This part searches for a value of the biaxial strain in the (100) plane that brings the mean nearest-neighbour distance of Zn2CdS3 (Imm2) to 2.3556 Å. Results within 0.0009 Å count as a match. The method is PET-OMat-S+D3(BJ), and the program is UPET 0.3.1. The calculations can only be done at -0.5, 0, +0.5 and +1 %.

The first run, at 0 %, gives 2.3617 Å.

So far the result is too high. Since stretching a crystal usually moves its atoms apart, the next setting should be −0.5 %. The run with −0.5 % gives 2.3557 Å.

This value is close enough to 2.3556 Å. No further runs are needed.